Reaching a target volume per atom in LuH2 (fluorite) by varying the biaxial strain in the (001) plane

The task is to find the biaxial strain in the (001) plane that brings the volume per atom of LuH2 (fluorite) to 10.29 Å³, within 0.02 Å³. Each run is a PET-OMat-S calculation in UPET. Only the settings -3, -2, -1 and 0 % are open to us.

The starting point is 0 %. There the value is 10.51 Å³. So far the value is too high. We know that stretching a crystal usually gives it more volume. The search therefore moves to −1 %. The result is 10.40 Å³. A straight line through the last two runs reaches the target at about −2.0 %. The nearest available setting is −2 %. It gives 10.28 Å³. The target was 10.29 Å³. This result lies within the tolerance, so we stop after three runs.

The runs above are summarized in the table below. They appear in the order in which they were made.

```json
[
  {"strain (%)": 0, "volume per atom (Å³)": 10.51},
  {"strain (%)": -1, "volume per atom (Å³)": 10.40},
  {"strain (%)": -2, "volume per atom (Å³)": 10.28}
]
```